## Biaxial strain in the (001) plane and the mean nearest-neighbour distance of Sr2TiRuO6 (P4/mmm)

At which biaxial strain in the (001) plane does the mean nearest-neighbour distance of Sr2TiRuO6 (P4/mmm) reach 2.1278 Å, within 0.0020 Å? Calculations with PBE in VASP answer this. Only the settings -3, -1.5, 0, +1.5 and +3 % are available for runs.

The search begins at -3 %, with a result of 2.0905 Å. The current result is too low. Because stretching a crystal usually moves its atoms apart, the search turned to 0 %, which gave 2.1198 Å. Drawing a straight line through the last two results gives about +0.8 %. The run at +1.5 %, the nearest setting, yields 2.1278 Å. This meets the target of 2.1278 Å within the tolerance. The search ends after three runs.